### Which strain along [001] under uniaxial stress brings Si3Ge2PbC2 (Pm) to the wanted mean nearest-neighbour distance?

We calculate the mean nearest-neighbour distance of Si3Ge2PbC2 (Pm) with PBE in VASP at several values of the strain along [001] under uniaxial stress, and stop when it reaches 2.136 Å within 0.001 Å. At present the workflow accepts just the settings -1, 0, +1 and +2 %.

We start at −1 % and get 2.127 Å. The result so far is too low. Since stretching a crystal usually moves its atoms apart, the search moves to 0 %, which gives 2.130 Å.

A linear estimate from the last two runs puts the target near +2.0 %. We run the nearest available setting, +2 %, and get 2.136 Å. This lies within the tolerance, and the search closes after three runs.